**Searching among crystals of space group Cm for a target volume per atom**

The task is to find, among 11 crystals of space group Cm, a crystal whose volume per atom is 13.241 Å³ to within 0.800 Å³. Candidates are computed one by one with PET-MAD-S 1.6 in UPET. The table below gives the known mean atomic mass of each candidate.

| candidate | mean atomic mass (u) |
|---|---|
| Al12Sb3As8P | 54.98 |
| BaSr3Si4N8 | 39.04 |
| In4Sb3N | 104.82 |
| Ga6SbAs3P2 | 68.90 |
| Al2GaSbN2 | 45.58 |
| In7AsP6 | 76.04 |
| Ta3Nb3C2N4 | 75.13 |
| In4Sb3As | 112.44 |
| In4Sb3P | 106.94 |
| Al3In2Sb2P3 | 64.70 |
| Si3GeC2 | 30.15 |

For crystals of space group Cm, previous results suggest that the volume per atom is mostly larger where the mean atomic mass is higher. The choice is guided by this. We start with Al2GaSbN2, whose volume per atom comes out as 14.670 Å³. To bring the value down, we pick BaSr3Si4N8, whose mean atomic mass of 39.04 u is lower. This yields 14.136 Å³. The value exceeds the target, so we turn to a crystal with a lower mean atomic mass. For Si3GeC2, at 30.15 u, the result is 13.075 Å³. This result is within the tolerance of the target value, so the search stops, having needed three runs.